Searching crystals of space group Pm that contain oxygen for a crystal with a given density

Our aim is a crystal with a density of 5.465 g/cm³, within 0.090 g/cm³, among 12 crystals of space group Pm that contain oxygen. We calculate candidates one after the other with vdW-DF-C09 in SIESTA 5.4.2. We already know the mean atomic mass of all candidates, as the following table shows.

\begin{tabular}{lr}
\hline
candidate & mean atomic mass (u) \\
\hline
WMoO6 & 47 \\
TaNb2SbO10 & 46 \\
Hf2WSiO8 & 58 \\
TaNbO5 & 51 \\
HfTi2WO8 & 49 \\
MgZn2CdO4 & 41 \\
Ta3VO10 & 54 \\
TaSbO5 & 55 \\
BaSrTi2O6 & 42 \\
TaNb2PO10 & 40 \\
Zn2CdSnO4 & 53 \\
TaNb2AsO10 & 43 \\
\hline
\end{tabular}

Earlier results for crystals of space group Pm that contain oxygen show that those with a higher mean atomic mass mostly have a higher density, and this guides the choice. Our first calculation, for WMoO6, yields a density of 6.366 g/cm³. To bring the value down, we take MgZn2CdO4, a crystal with a lower mean atomic mass of 41 u. The result is 5.129 g/cm³. The linear estimate through the last two points is a mean atomic mass of 43 u. The nearest candidate still open is TaNb2AsO10, with 43 u. The result is 5.293 g/cm³. A linear estimate from the last two results suggests a mean atomic mass of roughly 45 u. The closest remaining candidate is TaNb2SbO10, with 46 u, whose calculation yielded 5.470 g/cm³. This crystal is the one the search looks for, so it ends here.